### Progress on adjusting biaxial strain in the (100) plane to bring the volume per atom of VOF3 (Pnc2) to a target value

At which biaxial strain in the (100) plane does VOF3 (Pnc2) reach a volume per atom of 13.53 Å³, within 0.04 Å³? We settle this with PET-OMat-S+D3(BJ) calculations done in UPET. We can run the calculation at -1.5, -0.75, 0, +0.75 and +1.5 %, but not at settings between these values.

At 0 %, the starting point, the result is 13.68 Å³. Our current value was too high. Physics helps here: stretching a crystal usually gives it more volume. That fixes the side of the next setting, -1.5 %, and the run there gave 13.33 Å³. From a linear estimate through the last two points, the target lies near -0.64 %. We ran the closest available setting, -0.75 %, and obtained 13.51 Å³. The value is within the tolerance, and we stopped the search at this point, after three runs in total.

The table below lists all runs described above, in the order in which they were made.

| strain (%) | volume per atom (Å³) |
|---|---|
| 0 | 13.68 |
| -1.5 | 13.33 |
| -0.75 | 13.51 |